The Debye temperature is to be calculated with PET-OMat-S in UPET, one crystal at a time, until one of 13 crystals that contain zinc is found with a value of 249.88 K, within 8.00 K.

The table below summarises the volume per atom for each candidate, taken from earlier calculations.

```
candidate            volume per atom (Å³)
ZnS (wurtzite)                       20.2
LaZnFeO4 (R3m)                       14.1
Zn5CdSeS5 (P3m1)                     21.7
Zr2V3Zn (R-3m)                       16.7
MnZnS2 (Cm)                          21.2
Zn3PtTeSe3 (P4/mmm)                  20.1
HfZn4Si2GeN8 (P1)                    11.6
MgZnHg3Te5 (Imm2)                    34.8
ZnCdO2 (P4/mmm)                      12.2
Zn4Te2SeS (P1)                       25.6
ZnCo3F8 (P2/m)                       12.1
Zn3Ga2Ag3 (Pmm2)                     16.6
Zn5TeS4 (I-4m2)                      21.9
```

In earlier results for crystals that contain zinc, those with a larger volume per atom mostly had a lower Debye temperature. This trend is used to decide which candidate to try next.

We start with Zn5CdSeS5. Its Debye temperature comes out as 307.89 K.

Since the value is too high, the next crystal should have a larger volume per atom. The choice is Zn4Te2SeS, at 25.6 Å³, and it yields 247.19 K.

Zn4Te2SeS meets the target of 249.88 K with 247.19 K, after two runs.